Using the unnamed code with PBEsol, we search for the isotropic strain giving B (diamond) a volume per atom of 8.23 Å³, within 0.01 Å³. Runs can only be done at -5.95, -2.17, 0, +0.15 and +0.78 %.

We start at 0 % and obtain 8.20 Å³. Next comes +0.78 %, chosen because a stretched lattice has more volume per atom and the value so far is too low. This run gives 8.39 Å³. Next, a linear estimate: about +0.12 %. The nearest available setting is +0.15 %, and it gives 8.23 Å³. Since this falls within the tolerance, no further run is needed.